Question: at which share of W replaced by Ta does the lattice parameter c of HfW3O8 (C2/m) reach 4.92 Å, within 0.01 Å? We answer this with PBEsol calculations in VASP. Runs are only possible at 0, 33.3, 66.7 and 100 %.

At 0 %, the first calculation gives 4.95 Å. Run one sat at the edge of the available settings. The value it gave was too high. So the search can only move one way from here. Next up is 33.3 %, which gives 4.92 Å. This matches 4.92 Å within the tolerance. No further runs are needed.